This section identifies which of 8 crystals that contain ruthenium has a volume per atom of 12.9 Å³, within 0.2 Å³. We calculated candidates one by one with PBE in SIESTA.

Below, the candidates are listed with their known mean atomic mass.

| candidate | structure | mean atomic mass (u) |
|---|---|---|
| BaRu2PbO6 | P4_2/mcm | 64.3 |
| NbRuPb2O6 | P4/mmm | 70.4 |
| Ta2CuRu | I4/mmm | 131.6 |
| NbRuO4 | Cmmm | 43.0 |
| RuW3N4 | P3m1 | 88.6 |
| NiPdPtRu | Pmmm | 115.3 |
| HfRu | CsCl type | 139.8 |
| TiRu2Mo | P4/mmm | 86.5 |

We guided the choice by a trend seen in earlier results for crystals that contain ruthenium. Those with a higher mean atomic mass mostly show a larger volume per atom. The first candidate is Ta2CuRu. Its volume per atom is 15.6 Å³. The value is too high. The next candidate, TiRu2Mo, has a lower mean atomic mass of 86.5 u and gives 14.8 Å³. To lower the result, we chose NbRuO4, whose mean atomic mass is lower (43.0 u). This gives 11.4 Å³. A straight line through the last two results puts the target at a mean atomic mass of about 62.2 u. Of the remaining candidates, BaRu2PbO6 comes nearest (64.3 u). It gives 13.0 Å³. The result lies within the tolerance. This crystal is the one sought for a target of 12.9 Å³, found after four runs.